The target is a minimum direct gap of 2.267 eV (within 0.007 eV) for ZrTiO4 (R-3m). Calculations with r2SCAN in VASP locate the required pressure. Runs are available at 0, 5, 10 and 20 GPa and at no intermediate values.

Initially, at 0 GPa, the value is 2.191 eV. An initial calculation at the limit of the range gave a value below the target. Only settings in one direction are therefore left, and 10 GPa follows with 2.270 eV. This lies within the tolerance of the target, so the search ends after two runs.